The question addressed here is which biaxial strain in the (001) plane gives Mg2As2O7 (C2/m) a strain normal to the plane of 0.972 %, to within 0.200 %. Runs are carried out with PBEsol in SIESTA. The available runs are restricted to -2, -1, +1 and +2 %.

At -2 %, the starting point, the result is 1.972 %.

The value so far is too high. Since a crystal that is stretched in a plane usually gets thinner across it, the next setting lies on the side this indicates, and +1 % gives -0.930 %.

A straight line through the last two runs reaches the target at about -1.0 %. The nearest available setting is -1 %, which gives 0.969 %.

This falls within tolerance, so the search is complete after three runs.